The question is at which strain along [001] under uniaxial stress the volume per atom of Pb11Bi (Pmm2) reaches 31.30 Å³, within 0.01 Å³. I answered it with PET-MAD-S 1.6 calculations in UPET. Only the following settings are available for the runs: -1.6, -0.8, 0, +0.8 and +1.6 %.

The first run, at 0 %, gives 31.43 Å³. At this point the result is too high. The physics helps here: stretching a crystal usually gives it more volume. So -0.8 % is the sensible next step, and it returns 31.36 Å³. From the last two results, a straight line hits the target at roughly -1.49 %. The nearest setting, -1.6 %, gives 31.30 Å³. The result is within the tolerance around the target, which ends the search after three runs.